**Crystals of space group P4/nmm: selection by maximum zone-centre phonon frequency without LO shift**

Target: maximum zone-centre phonon frequency without LO shift of 247 cm⁻¹, tolerance 8 cm⁻¹, among 8 crystals of space group P4/nmm. Maximum zone-centre phonon frequency without LO shift is computed per candidate, using PBEsol in the unnamed code.

Earlier calculations supply volume per atom for all candidates, listed below.

```
candidate   volume per atom (Å³)
Ag2AuPdSn2                  18.9
ThSbTe                      28.9
ThSbS                       24.1
LiZnSb                      20.1
CaZnBiF                     20.4
KLiSe                       23.8
TaVSi                       15.2
ThSbSe                      25.8
```

For crystals of space group P4/nmm, a larger volume per atom has mostly gone with a lower maximum zone-centre phonon frequency without LO shift in earlier results. That trend steers the selection.

Run 1, LiZnSb: 258 cm⁻¹.

Result too high. Next candidate KLiSe, volume per atom 23.8 Å³, larger than before. Result 371 cm⁻¹.

KLiSe moves away from the target despite its volume per atom. The rule of thumb is only rough. Result too high. Next candidate ThSbSe, volume per atom 25.8 Å³, larger than before. Result 175 cm⁻¹.

The last two points, joined by a straight line, reach the target at volume per atom ≈ 25.1 Å³. Next ThSbS (24.1 Å³): 250 cm⁻¹.

This crystal meets the target within tolerance. The search stops here.